**Reaching a set band gap in Al2Ga3InN6 (Cm) by changing the biaxial strain in the (001) plane**

For Al2Ga3InN6 (Cm), which biaxial strain in the (001) plane brings the band gap to 2.10 eV, within 0.01 eV? We calculate it with r2SCAN, using the unnamed code. Before these calculations, the structures had been relaxed with PBE. Any run has to use one of -2, -1, 0, +1 and +2 %. Settings in between are not available.

At 0 % the result is 2.08 eV. Too low, and with a single point the direction is unclear. A second run at +2 % gives 1.99 eV. That made it worse. Going the other way, to -2 %, gives 2.13 eV. Drawing a line through the last two points puts the target near -1.1 %. We take -1 %, the closest option, and get 2.11 eV. This is close enough to 2.10 eV, within the tolerance. The search ends after four runs.